A search among crystals of three elements for a target degree of spin polarisation near the Fermi level

The question considered here is which of 11 crystals of three elements reaches a degree of spin polarisation near the Fermi level of 66.6 % to within 3.0 %. Calculations in Quantum ESPRESSO with PBEsol address it, candidate by candidate. For each candidate, the mean nearest-neighbour distance has been determined in previous calculations, as summarised in the table below.

| candidate | mean nearest-neighbour distance (Å) |
|---|---|
| MnAuSi (half-Heusler) | 2.56 |
| TaVO4 (Cmmm) | 1.98 |
| Sr2VO4 (I4/mmm) | 2.08 |
| CoNi2Cu (P3m1) | 2.44 |
| CoNi3Pt4 (P4mm) | 2.56 |
| NbCrO4 (I-4m2) | 1.98 |
| CoNi2Pt (P2/m) | 2.54 |
| TiFe3O6 (R3) | 1.92 |
| NbVO4 (I-4m2) | 1.97 |
| Mn2Pd5Pt (P4/mmm) | 2.72 |
| CrPdSb2 (P-3m1) | 2.73 |

Earlier results for crystals of three elements show that those with a larger mean nearest-neighbour distance mostly have a lower degree of spin polarisation near the Fermi level. This tendency guides the choice of candidates here.

Starting with CoNi3Pt4, the calculated degree of spin polarisation near the Fermi level is 55.8 %. To raise the result, a candidate with a smaller mean nearest-neighbour distance is selected, namely CoNi2Cu (2.44 Å). It yields 68.6 %. This crystal is therefore the one that was sought, and the search ends after two runs.